The aim here is to find the strain along [010] under uniaxial stress at which the minimum direct gap of ScAl5N6 (C2/m) reaches 3.19 eV, within 0.02 eV. The calculations use PBEsol in Quantum ESPRESSO 7.5. Calculations were possible only at -2, -1, 0, +1 and +2 %.

The search begins at +1 %, with a result of 3.09 eV. This is too low, but a single point does not show the direction, so we make a second run at 0 %. The result is 3.18 eV. With this result inside the tolerance, we can stop the search.